## Search over pressure for the wanted mean nearest-neighbour distance of HfN (rock salt)

This part of the work searches over pressure for HfN (rock salt) until its mean nearest-neighbour distance matches 2.207 Å to within 0.001 Å, using LDA calculations in GPAW 26.7.0. The available settings are 0, 3, 6 and 12 GPa, and nothing in between can be run.

First up is the run at 0 GPa, which gives 2.234 Å. Our current value is too high, and pressure usually brings the atoms closer together. That tells us which side to search, so the next setting was 3 GPa, giving 2.227 Å.

Following a straight line through the last two runs, the target should be near 11.6 GPa. At 12 GPa, the nearest setting available, we get 2.207 Å. That result falls inside the tolerance, which completes the search.

The runs above are summed up in the table that follows, in the order we ran them.

| pressure (GPa) | mean nearest-neighbour distance (Å) |
|---|---|
| 0 | 2.234 |
| 3 | 2.227 |
| 12 | 2.207 |